For MnFe3 (P4/mmm), the goal is a volume per atom of 11.051 Å³ within 0.010 Å³, and PBEsol calculations in the unnamed plane-wave code are used to find the biaxial strain in the (100) plane that achieves it. Runs were possible at 0, +1, +2 and +3 % and at no other settings, which limits the question to these points.

The first run, at 0 %, gives 10.757 Å³. The value so far was too low. Because stretching a crystal usually gives it more volume, the next run used +1 %, which gave 10.849 Å³. A straight line through the last two runs reaches the target at about +3.2 %. The nearest available setting is +3 %, which gives 11.051 Å³. The value is therefore acceptable, and the search concludes after three runs in total.